The question is which of 15 crystals that contain aluminium has a mean nearest-neighbour distance of 2.6754 Å, within 0.0300 Å. The mean nearest-neighbour distance is calculated with PET-MAD-S 1.6 in UPET 0.3.1, one candidate after the other.

For all candidates, the mean atomic mass is known in advance:

| candidate | mean atomic mass (u) |
|---|---|
| Al2GaSb2P (Imm2) | 66.36 |
| Al2BAsP2 (P3m1) | 33.61 |
| Sr2VAlO6 (P4/mmm) | 34.92 |
| AlAuTe2 (R-3m) | 119.79 |
| ZnAl4Ag2Pd (Amm2) | 61.93 |
| Al3Co2CuW2 (Pmmm) | 78.75 |
| Al5In2Sb4AsP2 (Cm) | 70.60 |
| AlCo (P2_13) | 42.96 |
| Al3Ga2In3N8 (P3m1) | 42.31 |
| ScAlGaInN4 (Imma) | 39.06 |
| AlGaRh2 (R-3m) | 75.63 |
| ScAlN2 (R-3m) | 24.99 |
| LiAlCd2Se4 (I-42m) | 71.83 |
| Al4Ga3As7 (R3m) | 60.11 |
| Al3Hg (P-6m2) | 70.38 |

For crystals that contain aluminium, earlier results link the two properties. Those with a higher mean atomic mass mostly have a larger mean nearest-neighbour distance. The next candidate is chosen on this basis.

1. Candidate 1 is Al5In2Sb4AsP2, with a result of 2.5335 Å.
2. Below the target, so we move to a higher mean atomic mass. AlGaRh2 has 75.63 u and gives 2.5724 Å.
3. This is too low. So a crystal with a higher mean atomic mass is next: Al3Co2CuW2, with 78.75 u. It gives 2.5741 Å.
4. This falls short. The next candidate, AlAuTe2, has a higher mean atomic mass of 119.79 u. Its result is 2.8823 Å.

After four runs, the search stopped without a hit. The expected range for the mean atomic mass is 78.75 u to 119.79 u. This follows from the results and the rule used to pick candidates. No untried candidate is inside this range. The best result was 2.5741 Å, for Al3Co2CuW2.